**Search over biaxial strain in the (001) plane for a wanted mean nearest-neighbour distance of TiNbN2 (P2/m)**

What biaxial strain in the (001) plane brings the mean nearest-neighbour distance of TiNbN2 (P2/m) to 2.1012 Å, within 0.0009 Å? This was settled by calculations with LDA, using Quantum ESPRESSO. Only -0.8, 0, +0.8 and +1.6 % are available as settings for these runs.

At 0 %, the first run gave 2.1071 Å. The run so far gave a value that is too high, and stretching a crystal usually moves its atoms apart. This points towards -0.8 %, which was run next and gave 2.1015 Å. This lies within the tolerance, and the search was stopped after two runs.